At which strain along [100] under uniaxial stress does the minimum optical phonon frequency of TiSn3O8 (Immm) reach 136.66 cm⁻¹, within 0.50 cm⁻¹? This section answers the question with rigid-ion Morse calculations in LAMMPS. Calculations are available only at -4.5, -3, -1.5 and 0 %.

A first calculation at −1.5 % yields 133.33 cm⁻¹. The result lies below the target. To find out which way to move, a second run is made at 0 %, giving 130.23 cm⁻¹. A straight line through the previous two results crosses the target at about −3.1 %. Taking the nearest available setting, −3 %, yields 136.73 cm⁻¹. This lies within the tolerance, and the search ends after three runs.